Question: which of 14 crystals that contain oxygen has a Debye temperature of 330.81 K, within 20.00 K? Method: MACE-MPA-0 in MACE 0.3.16, one candidate per run. Each candidate is listed below with its mean atomic mass, which is already known.

\begin{tabular}{lrr}
\hline
candidate & structure & mean atomic mass (u) \\
\hline
BaSrTa2O6 & P4/mmm & 68.28 \\
NaAg7O4 & R-3m & 70.17 \\
Ta2Nb4O15 & Cm & 46.36 \\
NbAlO4 & P2\_1/c & 30.65 \\
La2TiPbO6 & R-3 & 62.89 \\
SiSn3O8 & R-3 & 42.68 \\
Ca3ZnO4 & Pm-3m & 31.20 \\
Mg2Zn3O5 & Imm2 & 32.47 \\
HfZn2O4 & spinel & 53.32 \\
NbAlPb2O6 & P4/mmm & 63.03 \\
Li3Al2GaO6 & P31m & 20.04 \\
MgAs2O6 & P-42\_1m & 30.02 \\
InCuSO & Pmm2 & 56.61 \\
HfNbO4 & P4/mmm & 55.90 \\
\hline
\end{tabular}

For crystals that contain oxygen, the Debye temperature mostly falls as the mean atomic mass rises. Earlier results show this. The choice of the next candidate follows it.

The first run is for HfNbO4. Its Debye temperature is 497.37 K.

Above the target. The search turns to NaAg7O4, whose mean atomic mass is 70.17 u, a higher value. Its result is 92.87 K.

The last two points, joined by a straight line, reach the target near a mean atomic mass of 61.78 u. La2TiPbO6 is the nearest candidate left (62.89 u). It gives 321.95 K.

This crystal is the one sought. The search ends.